Tuning the minimum direct gap of InBN2 (P-4m2) by pressure

Looking for the pressure that gives InBN2 (P-4m2) a minimum direct gap of 1.61 eV (within 0.01 eV). Using G0W0@PBEsol in VASP 6.6.1. Crystal structures: relaxed with r2SCAN first. The values here were calculated on those. Settings are limited to 0, 1.5, 3 and 4.5 GPa. Other values cannot be run.

Initial setting 0 GPa. Got 1.57 eV.

Too low at the first run, which sat at the edge of the settings. So we can only go one way. The next run uses 3 GPa. Result: 1.63 eV.

From a straight line through the last two results: about 2.0 GPa. Nearest setting, 1.5 GPa, gives 1.60 eV.

The result is within the tolerance. The search is finished after three runs.